Here we search for the pressure that gives Nb (bcc) a Fermi velocity of 5.757 ×10⁵ m/s, to within 0.020 ×10⁵ m/s. The calculations are done with PBE, using ABINIT 10.8.3. Only the following settings are open to us for calculations: 0, 4, 8 and 12 GPa. Any answer must come from one of these.

We begin at 0 GPa. This first run gives 5.508 ×10⁵ m/s. With 4 GPa, the next run gives 5.637 ×10⁵ m/s. We chose this setting because the first run, made at one end of the range, gave a value that was too low, which leaves only the settings on one side. A straight line through the last two runs reaches the target at about 7.7 GPa. The nearest setting available is 8 GPa, and it gives 5.753 ×10⁵ m/s. This is within the tolerance, so we stop. In total the search needed three runs.

Here is a summary of each run in this example, in the same order as they were carried out.

| pressure (GPa) | mean Fermi velocity (×10⁵ m/s) |
|---|---|
| 0 | 5.508 |
| 4 | 5.637 |
| 8 | 5.753 |